Question: which of 8 crystals of space group R3 reaches a band gap of 5.474 eV, within 0.200 eV? Candidates are taken one by one and calculated with HSE06 in VASP 6.6.1. Before these calculations, the structures had been relaxed with PBE. The table below gives the known mean atomic mass of each candidate.

```
candidate     mean atomic mass (u)
Y3ScO6                       40.77
Ag6WSiO8                     61.70
Cu6Hg3As4S12                 66.70
MgGeSn2O6                    43.03
Cd2SiGeO6                    42.15
ZrHfCd2O6                    59.05
AlGaIn2S6                    51.87
Na2TaNbO6                    41.58
```

Earlier results for crystals of space group R3 show that those with a higher mean atomic mass mostly have a smaller band gap. This guides the choice of the next candidate.

The search begins with AlGaIn2S6, whose band gap is 1.665 eV.

The result is too low. We move to a crystal with a lower mean atomic mass, Y3ScO6 (40.77 u), which gives 6.181 eV.

From the last two results, a straight line meets the target at a mean atomic mass of roughly 42.51 u. Among those left, Cd2SiGeO6 is nearest with 42.15 u, and its result is 3.425 eV.

Below the target. Next is Na2TaNbO6, with a mean atomic mass of 41.58 u, which is lower. The calculation gives 4.054 eV.

Summary after four runs: the wanted crystal should have a mean atomic mass somewhere between 40.77 u and 41.58 u, going by the results and the rule behind the search. The untried candidates all lie outside this range, so the search ends here. The closest value obtained was 6.181 eV, for Y3ScO6.